We search 11 crystals that contain magnesium for a mean nearest-neighbour distance of 2.383 Å, within 0.040 Å, running PBEsol in the unnamed plane-wave code on a single candidate at each step. The table below lists the known mean atomic mass for every candidate.

\begin{tabular}{lr}
\hline
candidate & mean atomic mass (u) \\
\hline
MgZn5Te3S3 (P31m) & 69.2 \\
Ca2Mg4Te5S (C2/m) & 70.6 \\
MgZnS2 (I-42d) & 38.5 \\
Mg2SiGeN4 (Pc) & 25.7 \\
MgHg4Te5 (I-4m2) & 146.5 \\
MgNiO2 (R-3m) & 28.7 \\
YMgGa (P-62m) & 61.0 \\
Mg2AlAgSe4 (I-42m) & 62.4 \\
MgZnTe2 (P-31m) & 86.2 \\
Mg2Zn2CdSe5 (I-4m2) & 68.7 \\
MgGeN2 (P3m1) & 31.2 \\
\hline
\end{tabular}

Among crystals that contain magnesium, a higher mean atomic mass mostly goes with a larger mean nearest-neighbour distance, according to earlier results. The search uses this to choose among the candidates. We start with MgNiO2, which gives 2.088 Å. Since the value is too low, the next choice is YMgGa, with a higher mean atomic mass of 61.0 u. The calculation returns 2.879 Å. From a straight line through the two latest points, the target lies at a mean atomic mass of about 40.7 u. Among the rest, MgZnS2 with 38.5 u is closest. It returns 2.357 Å. This crystal is the one the search looks for, so the search ends here.